Which of 12 crystals that contain zinc has a maximum zone-centre phonon frequency without LO shift of 683.25 cm⁻¹, within 20.00 cm⁻¹? The maximum zone-centre phonon frequency without LO shift is calculated for one candidate at a time with SevenNet-l3i5+D3(BJ) in SevenNet. Earlier calculations provide the mean nearest-neighbour distance for every candidate, as shown in the following table.

```
candidate   structure  mean nearest-neighbour distance (Å)
Zn7HgSe2S6         Cm                                2.361
MgZnSe2          P3m1                                2.484
ScZnTlO4          R3m                                2.065
Zn4CdTe5          R3m                                2.660
Zn2SiSnO6          R3                                1.883
HfZn2PbO6          R3                                2.035
Zn3CdHg2O6         Cm                                2.055
HfZn2GeO6          R3                                1.949
ZnHg5S6            Pm                                2.480
HfZn2SnO6          R3                                2.014
ScZnInO4          R3m                                2.040
Zn2Al2Se5       P-3m1                                2.443
```

In earlier results for crystals that contain zinc, the maximum zone-centre phonon frequency without LO shift mostly falls as the mean nearest-neighbour distance rises, so that a larger mean nearest-neighbour distance goes with a lower maximum zone-centre phonon frequency without LO shift. The candidates are chosen accordingly.

The first candidate is ScZnTlO4, with a calculated maximum zone-centre phonon frequency without LO shift of 581.71 cm⁻¹.

To bring the value up, the next candidate should have a smaller mean nearest-neighbour distance. The choice is HfZn2GeO6, at 1.949 Å, which gives 725.34 cm⁻¹.

The last two results, joined by a straight line, meet the target at a mean nearest-neighbour distance of about 1.983 Å. Of the remaining crystals, HfZn2SnO6 (2.014 Å) is closest. It gives 712.75 cm⁻¹.

Since the value is too high, a candidate with a larger mean nearest-neighbour distance is chosen next. This is Zn3CdHg2O6, whose mean nearest-neighbour distance is 2.055 Å, and its result is 531.00 cm⁻¹.

Because the value is too low, the search turns to HfZn2PbO6, which has a smaller mean nearest-neighbour distance (2.035 Å). The calculation gives 676.22 cm⁻¹.

That meets the target of 683.25 cm⁻¹ within the tolerance, and the search stops after five runs.